In this exercise, the share of Sn replaced by Ge is varied until the Poisson's ratio of Si3Sn (Fmm2) equals 0.270 within 0.001. The values are calculated with PET-MAD-S 1.6 using UPET 0.3.1. Only the settings 0, 33.3, 66.7 and 100 % may be used for runs. Intermediate values are not accessible.

At 66.7 %, the initial run gives 0.273. This is too high. With a single run the direction is not yet known, so a second run is made at 33.3 %. It gives 0.282. The value has moved the wrong way, so the next setting, 100 %, lies on the other side. It gives 0.266. No available setting meets the target of 0.270. It lies between the results for the neighbouring settings 66.7 % and 100 %, but both fall outside the tolerance. The nearest result is that for 66.7 %, namely 0.273, and linear interpolation places the target at about 81 %.